At which pressure does the density of CoPbH3 (Cmcm) come to 8.03 g/cm³, within 0.04 g/cm³? We answer this with rVV10 runs in the unnamed plane-wave code. The only settings we can calculate are 0, 1, 2, 3 and 4 GPa.

We begin with 0 GPa, which yields 7.62 g/cm³. We know that pressure raises the density. With the value too low, the next setting is 1 GPa, and it returns 7.84 g/cm³. We fit a straight line to the last two runs, which hits the target near 1.9 GPa. The run at 2 GPa, closest to that, gives 8.02 g/cm³. This is within the tolerance, so the search stops here.